Using MACE-MPA-0 in MACE, we calculate the surface energy of 14 films that contain indium one after another until one reaches 1.09 J/m² within 0.04 J/m².

Earlier calculations provide the mean nearest-neighbour distance for every candidate, as the following table shows.

```
candidate	crystal structure	film	mean nearest-neighbour distance (Å)
Al2GaInSb4(010)	Cm	4.4 Å	2.67
In2SbAs(11-20)	R3m	9.1 Å	2.70
YInN2(001)	I4_1/amd	4.7 Å	2.28
GaInO3(11-20)	R3c	7.9 Å	1.95
GaIn3P4(010)	Cm	6.1 Å	2.46
InNi3(0001)	P6_3/mmc	4.2 Å	2.50
In2S3(11-20)	R-3c	13.1 Å	2.55
In2O3(0001)	R-3c	4.8 Å	2.05
Ga2In3As5(11-20)	R3m	4.2 Å	2.52
Ga2In3As2P3(11-20)	R3m	4.1 Å	2.46
Sc2InN3(10-10)	P-3m1	5.6 Å	2.03
AlInCdO4(11-20)	R3m	5.0 Å	1.96
MgIn(110)	P4/mmm	13.9 Å	3.17
InTl(110)	Imma	11.3 Å	3.34
```

We rely on earlier results for films that contain indium, in which a larger mean nearest-neighbour distance mostly accompanies a lower surface energy, to select among the candidates. For Ga2In3As2P3(11-20), the first candidate, we obtain a surface energy of 0.47 J/m². Being below the target, this points to a crystal with a smaller mean nearest-neighbour distance, and AlInCdO4(11-20), at 1.96 Å, yields 0.91 J/m². Since the result is too low, the next candidate has a smaller mean nearest-neighbour distance. For GaInO3(11-20) (1.95 Å), we obtain 1.09 J/m². This crystal meets the requirement, and no further candidates need checking.